This section asks one question. What biaxial strain in the (001) plane gives Si7Sn (P-43m) a mean nearest-neighbour distance of 2.406 Å, within 0.001 Å? Runs with AM05 in VASP settle it. The calculations can be done at -1, -0.5, 0, +0.5 and +1 % only.

First, a run at 0 %. It gives 2.397 Å. The value so far is too low. It is known that stretching a crystal usually moves its atoms apart. The next run therefore used +0.5 % and gave 2.401 Å. Drawing a straight line through the last two results gives about +1.13 %. The run at +1 %, the nearest setting, yields 2.406 Å. This is close enough to the target of 2.406 Å. The search stops here.